### Screening crystals that contain indium for a target minimum direct gap

Which of 13 crystals that contain indium has a minimum direct gap of 0.48 eV, to within 0.07 eV? We calculate the minimum direct gap with PBE+D3 in CP2K 2026.2, one candidate at a time. The crystal structures used here had been relaxed beforehand with PBEsol.

The table below lists the mean atomic mass of each candidate, which is already known.

```
candidate,mean atomic mass (u)
AlGaIn2S6 (R3),51.87
Al3GaIn3As7 (R3m),72.83
Al2InN3 (P3m1),35.13
Al2GaIn3N6 (Cm),46.02
AlInCdO4 (R3m),45.46
InP (zinc blende),72.90
AlGaInAs3 (Imm2),72.72
GaIn3As2P2 (Cm),78.25
GaInO3 (R3c),46.51
GaIn5As2P4 (P1),76.46
Al2GaInN4 (P4/mmm),36.82
AlInCu2O4 (P-3m1),41.61
GaInO3 (R-3),46.51
```

Earlier results for crystals that contain indium show that those with a higher mean atomic mass mostly have a smaller minimum direct gap. We use this to guide the choice.

1. The first candidate is GaInO3 (R-3), and its minimum direct gap comes out as 1.94 eV.
2. This is too high, so we turn to a crystal with a higher mean atomic mass: GaIn5As2P4, whose mean atomic mass is 76.46 u. It gives 0.44 eV.

This is the crystal we were looking for, and the search ends here after two runs.